Calculations with PBEsol in GPAW were used to find the share of Te replaced by Se at which the bulk modulus of ZnCd3Te3S (Amm2) came to 49.98 GPa, to within 0.50 GPa. Runs were available for 0, 33.3, 66.7 and 100 %, and only for these.

The run at 0 % came first and yielded 43.97 GPa. The value from the first run was too low. That run had used an extreme setting, so all remaining settings lay on one side of it, and 33.3 % came next, giving 46.58 GPa. A straight line through the last two runs reached the target at about 77 %. The nearest available setting was 66.7 %, which gave 49.80 GPa. This was within the tolerance, and the search ended after three runs.